At what strain along [100] under uniaxial stress is the minimum direct gap of La2MgZrO6 (P2_1/c) 4.24 eV, to within 0.01 eV? We find out with PBEsol calculations in Quantum ESPRESSO. Runs are possible only at -0.75, 0, +0.75 and +1.5 %.

Starting at −0.75 %, the calculation returns 4.29 eV. The first run sits at an end of the available range, and its value is too high. This leaves settings on one side only. The next run uses +0.75 % and gives 4.24 eV. This lies within the tolerance, so the search ends after two runs.